Effective electron mass of FeC5O5 (C2/c) as a function of biaxial strain in the (100) plane

The task is to determine the biaxial strain in the (100) plane that brings the effective electron mass of FeC5O5 (C2/c) to 3.77 mₑ, allowing a deviation of 0.02 mₑ. Each run is an r2SCAN+D3(BJ) calculation in the unnamed plane-wave code. Consider only -2.4, -1.2, 0, +1.2 and +2.4 %, since runs at any other setting are not possible here.

Start with 0 %. The result is 3.87 mₑ.
Too high. To learn which way to move, a second run follows at +2.4 %, giving 4.13 mₑ.
A linear estimate based on the last two runs gives about -0.9 %. At -1.2 %, the nearest available setting, the result is 3.76 mₑ.
The result is within the tolerance of the target value, so no further run is needed. The search took three runs.